## SnPbO3 (cubic perovskite): density controlled by pressure

To locate the pressure that brings the density of SnPbO3 (cubic perovskite) to 9.43 g/cm³ (tolerance 0.02 g/cm³), we carried out a series of r2SCAN calculations with the unnamed code. Calculations are available only at the following settings: 0, 2.5, 5 and 7.5 GPa.

The first setting, 0 GPa, gives a value of 9.17 g/cm³.

It is known that pressure raises the density. As the value so far was too low, the search moved to 5 GPa, where the result was 9.43 g/cm³.

This lies within the tolerance of the target value, and the search therefore stops here.